Here the target is a density of 4.87 g/cm³ for ZrSi3Ge2C2 (P3m1), within 0.03 g/cm³, and the quantity we vary is the pressure. Calculations are done with SevenNet-0 in SevenNet. Keep in mind that calculations are available only at 0, 5, 10 and 15 GPa, so the answer has to be one of these settings.

Starting at 0 GPa, we find 4.64 g/cm³.
So far the result is too low. Recall that pressure raises the density. Following that, we try 5 GPa next and obtain 4.87 g/cm³.
The result lies within the tolerance, and we are done.